Search over pressure for a target lattice parameter c in Ni8Si3Ge (Imm2)

For Ni8Si3Ge (Imm2), we vary the pressure until the lattice parameter c matches 6.7573 Å within 0.0030 Å. All runs use MACE-MPA-0 in MACE 0.3.16. The available settings are limited to 0, 2, 4, 6 and 8 GPa.

Our starting point is 0 GPa, with a result of 6.7934 Å. The current value is too high. Since pressure usually shortens the lattice parameters, the next run uses 4 GPa and gives 6.7592 Å. This satisfies the tolerance, and the search concludes.